## Finding the thickness of a film with (100) faces that gives MgZn3O4 (Imm2) a chosen band gap

Calculations with PBEsol in VASP seek the thickness of a film with (100) faces at which the band gap of MgZn3O4 (Imm2) equals 1.640 eV, within 0.020 eV. Runs can be made at 3.5, 5.2, 6.9 and 8.6 Å only.

At 6.9 Å, the first result is 1.312 eV. The value is below the target. The direction is not yet known, so a second run follows at 8.6 Å. The result is 1.246 eV. The target lies in the other direction. The next run is made at 5.2 Å. It gives 1.323 eV. The direction was right, but the step was too short. A run at 3.5 Å follows. The result is 1.634 eV. The result lies within the tolerance. No further runs were needed.

All runs are given in the following table. They appear in the order in which they were made.

```
thickness (Å)  band gap (eV)
6.9                    1.312
8.6                    1.246
5.2                    1.323
3.5                    1.634
```